The aim was to find the share of Sb replaced by As at which Al5InSb6 (Pm) has a volume per atom of 22.902 Å³, to within 0.300 Å³, using LDA calculations in CP2K. The available runs are restricted to 0, 16.7, 66.7, 83.3 and 100 %, and intermediate settings were not computed.

The first run, at 83.3 %, gives 24.079 Å³. This is too high, and since one run does not show which way to go, we made a second run at 66.7 %, which gives 25.081 Å³.

The value moved away from the target, and the next run was therefore at 100 %, on the opposite side. It gives 23.111 Å³. This lies within the tolerance around the target of 22.902 Å³, so the search ends after three runs.